Which of 10 sheets that contain cobalt has a work function of 5.88 eV, to within 0.04 eV? The work function is obtained candidate by candidate from PBEsol calculations in Quantum ESPRESSO 7.5. Earlier calculations give the mean nearest-neighbour distance of each candidate, as listed in the following table.

| candidate | mean nearest-neighbour distance (Å) |
|---|---|
| CoRuCl6 | 2.243 |
| CoI2 | 2.608 |
| MnCoBr4 | 2.566 |
| CoPdBr4 | 2.526 |
| CoPtBr4 | 2.499 |
| CoF2 | 2.032 |
| FeCoO4 | 1.856 |
| CoNiBr4 | 2.506 |
| CoCl2 | 2.383 |
| CoBr2 | 2.529 |

Earlier results for sheets that contain cobalt show that those with a larger mean nearest-neighbour distance mostly have a smaller work function. This trend guides the choice of candidates.

The search begins with CoPdBr4, whose work function comes out as 5.38 eV. A result below the target calls for a crystal with a smaller mean nearest-neighbour distance. The next candidate, CoCl2 (2.383 Å), gives 5.87 eV. This crystal is therefore the one sought, and the search ends.